This entry follows a search among 9 crystals of space group I-4m2 for a minimum direct gap of 3.97 eV, to within 0.20 eV. Each candidate was calculated in turn with LDA in GPAW.

Below, each candidate is listed with its formation energy as found in earlier calculations.

```
candidate	formation energy (eV/atom)
GaTlF4	-2.3259
CsGaF4	-2.7710
LuTaSi2O8	-3.3066
KGaF4	-2.7715
AlGa2AsP2	-0.4282
ScTaO4	-3.5445
BeCd2Te2S	-0.4314
GaB2P3	-0.2331
Al2InAs3	-0.3721
```

The choice is guided by earlier results for crystals of space group I-4m2. In these, crystals with a higher formation energy mostly have a smaller minimum direct gap.

1. A first calculation for GaB2P3 yields a minimum direct gap of 0.30 eV.
2. The result lies below the target. We therefore moved to a lower formation energy and tried CsGaF4 (-2.7710 eV/atom), which gives 5.68 eV.
3. The last two results, joined by a straight line, suggest a formation energy of about -1.9643 eV/atom. The nearest candidate still available is GaTlF4 at -2.3259 eV/atom. It gives 4.09 eV.

The search is finished: this is the crystal that was sought, found after three runs.